Films with (10-10) faces with a prescribed ionisation energy

An ionisation energy of 5.744 eV, within 0.100 eV, is sought among 11 films with (10-10) faces, calculating the candidates one by one with HSE06@PBE in GPAW. All structures used here had previously been relaxed with PBEsol. Earlier calculations give the band gap of each candidate, as listed in the table below.

| candidate | crystal structure | film | band gap (eV) |
|---|---|---|---|
| Ga3SbAs2(10-10) | – | 10 Å, Sb at the surface | 0.76 |
| MgSe(10-10) | wurtzite | 11.0 Å | 3.59 |
| AlIn3N4(10-10) | – | 12 Å, Al at the surface | 1.13 |
| GaN(10-10) | – | 14 Å, Ga at the surface | 2.90 |
| AlGa3In2As6(10-10) | P31m | 18.4 Å | 1.33 |
| MgTe(10-10) | P6_3mc | 11.8 Å | 2.77 |
| KTlCl2(10-10) | P-3m1 | 7.5 Å | 4.64 |
| BaP2C(10-10) | R-3m | 6.0 Å | 0.45 |
| K2GeF6(10-10) | P-3m1 | 19.5 Å | 8.34 |
| Si5S2O8(10-10) | – | 7 Å, S at the surface | 2.63 |
| Al6SeC3S2(10-10) | – | 10 Å, Al at the surface | 2.42 |

The choice is guided by earlier results for films with (10-10) faces, in which the ionisation energy is mostly higher where the band gap is larger. The search starts with Si5S2O8(10-10), which gives 7.408 eV. Too high. Moving to a smaller band gap, the next candidate is BaP2C(10-10) (0.45 eV), which gives 3.750 eV. A linear estimate from the last two results places the target near a band gap of 1.64 eV. The closest remaining candidate is AlGa3In2As6(10-10) (1.33 eV), which gives 5.208 eV. Since the result is too low, Al6SeC3S2(10-10) is taken next, with its larger band gap of 2.42 eV. It gives 5.306 eV. The results so far, together with the rule that guided the search, place the band gap of the wanted crystal between 2.42 eV and 2.63 eV, yet no untried candidate falls in that interval. The closest result, 5.306 eV, belongs to Al6SeC3S2(10-10), and the search ends here after four runs.